At which strain along [010] under uniaxial stress does the extinction coefficient at 589 nm of SnS (Cmcm) reach 3.075, within 0.020? Calculations with LDA in Elk 10.4.9 answer the question. The crystal structures had been relaxed with r2SCAN+rVV10 before these calculations. Calculations are available only at -1.6, -0.8, 0, +0.8 and +1.6 %.

A first run at 0 % yields 2.968.

That is too low. To find out which way the value moves, a second run is made at +0.8 %, and it gives 2.870.

Drawing a straight line through the last two results puts the target near −0.87 %. The run is made at −0.8 %, the nearest available setting, and gives 3.071.

That is close enough to the target of 3.075, and the search stops here.